The pressure at which the density of Si (diamond) reaches 2.35 g/cm³, within 0.01 g/cm³, is sought by calculations with LDA in the unnamed plane-wave code. Only the settings -2, -1, 0, 0.9, 2.1, 4.5, 9, 15, 22.5 and 30 GPa are available for runs.

A first run is made at 15 GPa and gives 2.67 g/cm³.

The value obtained so far is too high. Since pressure raises the density, 4.5 GPa was run next, and 2.47 g/cm³ was obtained.

A straight-line estimate through the last two points gives about −1.80 GPa. The nearest available setting is −2 GPa, and it yields 2.32 g/cm³.

By linear estimate, the target should be reached at about −0.70 GPa. The next run is therefore made at −1 GPa, which gives 2.34 g/cm³.

The result is close enough to 2.35 g/cm³, so the search is ended. In total, four runs were made.

All runs are reported below in the sequence in which they were performed.

| pressure (GPa) | density (g/cm³) |
|---|---|
| 15 | 2.67 |
| 4.5 | 2.47 |
| −2 | 2.32 |
| −1 | 2.34 |